The question was which of 10 crystals that contain gold has an effective hole mass of 0.296 mₑ, within 0.030 mₑ. The effective hole mass was calculated with HSE06 in the unnamed code, for one candidate at a time.

Earlier calculations have already provided the band gap of every candidate. These values are listed here:

```
candidate    structure  band gap (eV)
AlAuS2            P3m1           2.19
ScAuO2            R-3m           2.95
Au3N         ReO3 type           1.24
CdAgAuSiS4         I-4           1.65
Ga3AuAs2Se2      P-4m2           0.36
Zn2AlAuTe4       I-42m           1.64
InAuS2           I-42d           0.38
GaInAu2S4          I-4           0.68
Ca2AuBrO2         R-3m           4.07
ZnAu2SnSe3S         Cm           0.50
```

The candidates were chosen with the help of earlier results for crystals that contain gold, in which a larger band gap mostly goes together with a larger effective hole mass.

The first calculation was done for Au3N and gave an effective hole mass of 0.195 mₑ. Too low a result was obtained, and the next candidate, Zn2AlAuTe4, was picked for its larger band gap of 1.64 eV. Its result is 0.272 mₑ. This crystal is therefore the one that was looked for, and the search was ended there.